### Looking through crystals that contain magnesium for a suitable volume per atom

Using the unnamed code with PBE, the volume per atom is calculated for one candidate at a time, to find which of 13 crystals that contain magnesium has a value of 25.059 Å³, within 0.900 Å³. The mean atomic mass of each candidate is already known and is listed in the table below.

```
candidate    structure  mean atomic mass (u)
Mg4Zn2CdO7        C2/m                  32.3
Mg4SiSn3P8        P3m1                  45.6
MgSiSnO5          Amm2                  31.4
MgZnCd4PdPt       Fmm2                 105.1
Mg4Cd3O7          R-3m                  39.0
MgHgTeSe          P3m1                 107.9
Mg6ZnO7           R-3m                  23.1
MgPbSe2           P3m1                  97.4
MgHgH3F           Amm2                  41.2
MgCdTe2          I-42d                  98.0
Na6MgO4         P6_3mc                  20.6
MgIn2As2          R-3m                  80.8
MgCu5S6             Cm                  44.5
```

The choice of candidates was guided by a trend seen in earlier results for crystals that contain magnesium: those with a higher mean atomic mass mostly have a larger volume per atom.

The first calculation is for MgCu5S6 and gives 18.583 Å³.

Since the result is below the target, a crystal with a higher mean atomic mass is chosen next. This is MgIn2As2, whose mean atomic mass is 80.8 u, and it gives 25.758 Å³.

This matches the target of 25.059 Å³ within the tolerance, so the search among the crystals ends here.